At what biaxial strain in the (110) plane does the volume per atom of CsScBr2Cl (P4/mmm) come to 30.67 Å³, within 0.04 Å³? To find out, calculations were run with rev-vdW-DF2 in VASP 6.6.1. Calculations are available only at the settings 0, +0.75, +1.5 and +2.25 %.

The initial run is made at 0 % and gives 29.87 Å³. It is established that stretching a crystal usually gives it more volume. Since the value so far is too low, the search moved to +0.75 %, where the calculation gave 30.13 Å³. A straight line fitted to the previous two runs crosses the target at about +2.31 %. The next calculation uses the closest available setting, +2.25 %, and yields 30.67 Å³. This meets the target of 30.67 Å³ within the tolerance, and the search concludes after three runs.